Candidates from crystals with the Heusler structure with a required bulk modulus

We look for a crystal among 10 crystals with the Heusler structure whose bulk modulus is 93 GPa, to within 5 GPa. Each candidate is calculated in turn with PBE, using GPAW. Previous calculations have established the mean nearest-neighbour distance of each candidate. These values are collected here.

```
candidate	mean nearest-neighbour distance (Å)
ZrCu2Hg	2.777
NbAlRu2	2.677
ZrCdCu2	2.773
LiIn2Rh	2.826
LuMgZn2	2.917
LiTaRu2	2.648
Ru2SiAs	2.611
CuRh2Sn	2.697
Ni2AuSn	2.688
LiRu2W	2.615
```

In earlier results for crystals with the Heusler structure, crystals with a larger mean nearest-neighbour distance were mostly found to have a lower bulk modulus. This is taken into account when selecting the next candidate.

A first calculation, for CuRh2Sn, yields 176 GPa. The result lies above the target. We therefore move to a larger mean nearest-neighbour distance and calculate LiIn2Rh (2.826 Å), which yields 90 GPa. This is the crystal that was looked for, so the search ends here.